Setting the mean nearest-neighbour distance of KAgBr2 (P-3m1) by biaxial strain in the (0001) plane

Using VASP at the PBEsol level, we searched for the biaxial strain in the (0001) plane giving KAgBr2 (P-3m1) a mean nearest-neighbour distance of 2.9466 Å, within 0.0020 Å. Calculations can only be run at the following settings: -1.5, -0.75, 0, +0.75 and +1.5 %.

Starting at 0 %, we obtain 2.9615 Å.
The current value is too high. As stretching a crystal usually moves its atoms apart, −0.75 % is the sensible next step, and it gives 2.9536 Å.
Linearly, the target should lie near −1.41 %. The closest setting available is −1.5 %, and it gives 2.9461 Å.
Close enough to 2.9466 Å, so the search is complete.

The runs described above are listed below in the order in which they were carried out.

```json
[
  {"strain (%)": 0, "mean nearest-neighbour distance (Å)": 2.9615},
  {"strain (%)": -0.75, "mean nearest-neighbour distance (Å)": 2.9536},
  {"strain (%)": -1.5, "mean nearest-neighbour distance (Å)": 2.9461}
]
```